The task was to find, among 10 crystals of space group P-4m2 that contain oxygen, one whose effective electron mass was 0.71 mₑ within 0.07 mₑ. Candidates were calculated one at a time with r2SCAN in VASP 6.6.1. Structural relaxation had been done separately, with PBEsol.

From earlier calculations, the candidates had the following values of minimum direct gap:

| candidate | minimum direct gap (eV) |
|---|---|
| Li4Ti2SiSnO10 | 4.1 |
| Li4Ti2SiPbO10 | 2.5 |
| ZrSi3O8 | 5.3 |
| Zr2HfGeO8 | 1.5 |
| Li4Ti2SiGeO10 | 4.3 |
| HfGeO4 | 1.7 |
| NbInO4 | 2.7 |
| LaTaO4 | 2.9 |
| CaCdO2 | 2.1 |
| ZrGeO4 | 1.6 |

The choice was guided by earlier results for crystals of space group P-4m2 that contain oxygen: a larger minimum direct gap mostly went with a larger effective electron mass.

The effective electron mass of ZrGeO4, the first candidate, was 0.29 mₑ. The value fell short of the target, so we moved to a larger minimum direct gap and took CaCdO2 (2.1 eV), which gave 0.33 mₑ. The result was below the target, so NbInO4 came next, at a larger minimum direct gap of 2.7 eV. It gave 0.73 mₑ. This was the crystal being looked for, and the search ended there.